**Share of S replaced by Te required for a given maximum zone-centre vibration frequency in Zn4SeS3 (Amm2)**

For Zn4SeS3 (Amm2), the share of S replaced by Te is varied until the maximum zone-centre vibration frequency comes to 324.4 cm⁻¹ within 6.0 cm⁻¹. Method: PBEsol, program: VASP. The available settings are limited to 0, 33.3, 66.7 and 100 %.

Starting at 66.7 %, a value of 268.4 cm⁻¹ is found. The value is below the target. A second run at 33.3 % is made to find the direction and gives 302.8 cm⁻¹. By a straight line through the two latest results, the target lies at about 12 %. The run at 0 %, nearest to it, gives 322.0 cm⁻¹. The value is within the tolerance, and the search was stopped here, after three runs.